This search looks for a crystal with a band gap of 1.187 eV, within 0.050 eV, among 16 sheets that contain hafnium. Each candidate in turn gets a rev-vdW-DF2 calculation in CP2K 2026.2. Earlier calculations provide the following values of the mean nearest-neighbour distance for the candidates.

```
candidate            form  mean nearest-neighbour distance (Å)
HfTaSe4          2 layers                                 2.62
HfPt3Te4Se4  single layer                                 2.63
ZrHf3Se5S3   single layer                                 2.60
ZrHfO4       single layer                                 2.09
HfSnTe2Se2   single layer                                 2.77
ZrHf3SeS7    single layer                                 2.55
ZrHf3Se6S2   single layer                                 2.63
Hf3TiTe8     single layer                                 2.85
ZrHf3S8      single layer                                 2.54
HfNbS4           4 layers                                 2.50
HfS2             2 layers                                 2.54
HfTiPTe2     single layer                                 2.66
HfSnS4       single layer                                 2.56
HfSnTeS3     single layer                                 2.58
HfTiN2Cl2    single layer                                 2.19
HfSeS        single layer                                 2.59
```

The choice follows a trend in earlier results for sheets that contain hafnium: where the mean nearest-neighbour distance is larger, the band gap is mostly smaller.

We start with HfTaSe4, which gives 0.000 eV.

Too low, so we turn to HfNbS4, whose mean nearest-neighbour distance of 2.50 Å is smaller. It gives 0.000 eV.

Since the value is too low, the next choice is HfTiN2Cl2, with a smaller mean nearest-neighbour distance of 2.19 Å. The calculation returns 1.173 eV.

With this result, the crystal matches the target, and the search finishes.